We look for the biaxial strain in the (001) plane at which the band gap of BaTiO3 (P4mm) reaches 3.01 eV, within 0.01 eV, using HSE03 in VASP. All crystal structures used here come from an earlier relaxation with PBE. Only the settings -3.6, -2.4, -1.2 and 0 % are available for runs.

We start at 0 % and obtain 2.95 eV. Since the opening run used a limiting setting and its value was too low, only one side is left to try. Running -1.2 % next gives 3.01 eV. This lies within the tolerance of the target, so the search ends after two runs.